Which share of Ir replaced by Pd gives Co3Ir2 (R-3m) a volume per atom of 13.037 Å³, within 0.030 Å³? Runs with SevenNet-0 in SevenNet 0.13.0 settle it. You can run the calculation at 0, 25, 50, 75 and 100 %, but at no other setting.

A first calculation at 25 % yields 12.573 Å³. Since one run cannot tell which way raises the value, the next run is at 0 %, giving 12.465 Å³. The value moved away from the target, so we turn around and try 75 %, which gives 12.856 Å³. The change helped but was not enough. At 100 %, further along, the result is 13.017 Å³. That meets the target 13.037 Å³ within the tolerance. Search complete after four runs.